Which of these 10 crystals of three elements has a minimum direct gap of 3.14 eV, within 0.10 eV? We find out by calculating one candidate after another with PBE in GPAW. Structure relaxation was done separately, with LDA.

For each candidate we already have the mean atomic mass:

\begin{tabular}{lr}
\hline
candidate & mean atomic mass (u) \\
\hline
Sc5InN6 (P-3m1) & 35.3 \\
RbLaO2 (R-3m) & 64.1 \\
Si2CO6 (C2) & 18.2 \\
MgCdTe2 (P3m1) & 98.0 \\
ScAlO3 (cubic perovskite) & 24.0 \\
HfSiO4 (Cmmm) & 45.1 \\
Cd4TeSe3 (Cm) & 101.8 \\
CuSbBr4 (P2/m) & 84.2 \\
CdPbTe2 (P3m1) & 143.7 \\
TiOF2 (P4/mmm) & 25.5 \\
\hline
\end{tabular}

Among crystals of three elements, a higher mean atomic mass has mostly gone with a smaller minimum direct gap in earlier results, so the search uses that.

First candidate: Sc5InN6. Its minimum direct gap comes out at 1.24 eV. The value falls short. A lower mean atomic mass should help, so Si2CO6, at 18.2 u. It gives 6.70 eV. Linear estimate from the last two results: a mean atomic mass of about 29.3 u. The closest remaining candidate is TiOF2 (25.5 u). Result: 2.23 eV. Too low, so we go to a lower mean atomic mass: ScAlO3 (24.0 u), which gives 2.30 eV. So this is where the search stops. Going by the results so far and the rule we used to pick candidates, the crystal we want should have a mean atomic mass between 18.2 u and 24.0 u. None of the untried candidates falls in that range. The closest we got was ScAlO3's, at 2.30 eV.